Target: a volume per atom of 24.91 Å³ for Ga2InAs2P (P3m1), within 0.02 Å³. Calculations with PBE in the unnamed code search over strain along [11-20] under uniaxial stress. Runs can be made at 0, +1, +2 and +3 % and at no other settings.

At 0 %, the result is 24.66 Å³. The current value is too low. As stretching a crystal usually gives it more volume, the search steps to +1 % and obtains 24.78 Å³. On a straight line through the last two points, the target lies at about +2.1 %. A run at the nearest setting, +2 %, gives 24.91 Å³. The run at +2 % lands within tolerance: 24.91 Å³. Total: three runs.